# Effect of biaxial strain in the (001) plane on the mean nearest-neighbour distance of In2Pt8Te (P4/mmm)

The aim is to find the biaxial strain in the (001) plane at which the mean nearest-neighbour distance of In2Pt8Te (P4/mmm) reaches 2.747 Å, within 0.002 Å. This is determined by calculations with PBEsol in VASP 6.6.1. The setting can take only the values -4.5, -3, -1.5 and 0 %, and no others are available for calculation.

The initial run is made at 0 % and gives 2.755 Å. At this stage the result was too high. It is known that stretching a crystal usually moves its atoms apart. Accordingly, the search moved to −3 %, where the calculated value was 2.730 Å.

Drawing a straight line through the two latest results gives about −1.0 % for the target. The run is made at −1.5 %, the nearest available setting, and yields 2.748 Å. As this is within the tolerance of the target value, no further runs were made. The search required three runs.